Biaxial strain in the (0001) plane needed for the target minimum direct gap of Ge2Sn4Te5Se (P3m1)

This report tracks a search for the biaxial strain in the (0001) plane that brings the minimum direct gap of Ge2Sn4Te5Se (P3m1) to 0.51 eV within 0.01 eV, using LAK in VASP. Before these calculations, all structures had been relaxed with PBE. Only the settings -1.5, 0, +1.5 and +3 % are available for runs.

Run 1 at 0 % gives 0.56 eV.

Too high. One point gives no direction, so the second run is at +1.5 %, giving 0.51 eV.

With 0.51 eV at +1.5 %, the target is met after two runs.